Finding the biaxial strain in the (0001) plane for a target mean nearest-neighbour distance in ZnCdHgS3 (P3m1)

The question is at which biaxial strain in the (0001) plane the mean nearest-neighbour distance of ZnCdHgS3 (P3m1) reaches 2.473 Å, within 0.002 Å. Calculations with PBE in VASP 6.6.1 answer it. We can run calculations at the following settings only: -2, -1, 0, +1 and +2 %.

A first calculation at 0 % yields 2.465 Å. The last value was too low. It is known that stretching a crystal usually moves its atoms apart. We therefore try +2 %. With this setting the result is 2.482 Å. The last two runs define a straight line. That line meets the target at about +0.9 %. The next run is at the nearest available setting, +1 %, and gives 2.474 Å. That meets the target of 2.473 Å. No further runs are needed.